Search for Cu2Ag3AuSn2 (Pm): at what biaxial strain in the (010) plane is the volume per atom equal to 17.02 Å³, within 0.04 Å³? Each run is a PBEsol calculation in VASP 6.6.1. Runs are available only at -1.5, 0, +1.5 and +3 %.

Starting at 0 % gives 16.94 Å³.

So far the value is too low. The search moves to +1.5 % because stretching a crystal usually gives it more volume. Result: 17.15 Å³.

Neither 0 % nor +1.5 % gives a result within the tolerance, though 17.02 Å³ lies between the two. The best available is 0 %, which gives 16.94 Å³. Interpolating linearly gives about +0.6 % for the target.